Goal of this workflow: among 11 crystals of space group R3m, find one whose mean nearest-neighbour distance is within 0.030 Å of 2.498 Å. The candidates are calculated one at a time in SevenNet at the SevenNet-l3i5 level.

The following table gives the mean atomic mass of each candidate, known before the search starts.

| candidate | mean atomic mass (u) |
|---|---|
| GaAlSb2 | 85 |
| AlBiO3 | 57 |
| Si3C7 | 17 |
| GaIn3Sb2As2 | 101 |
| Zn2TeSe | 84 |
| Cd2TeSe | 108 |
| ZnHgSe2 | 106 |
| ScAl2In2N5 | 40 |
| SnPbTeS | 121 |
| Ga5As2P3 | 59 |
| ZrMoSiC | 57 |

Among crystals of space group R3m, a higher mean atomic mass has mostly gone with a larger mean nearest-neighbour distance in earlier results, and the search uses this to choose candidates.

First up is GaAlSb2. The calculation gives a mean nearest-neighbour distance of 2.683 Å.

That is too high, so we move to a crystal with a lower mean atomic mass: Ga5As2P3, at 59 u. It gives 2.399 Å.

Below target. Going to a higher mean atomic mass, we calculate Zn2TeSe (84 u) and get 2.541 Å.

Summary of the search: the results so far, together with the rule that steered it, place the wanted mean atomic mass between 59 u and 84 u. None of the candidates left untried falls within those bounds, so the search ends with no match. The closest value came from Zn2TeSe, at 2.541 Å.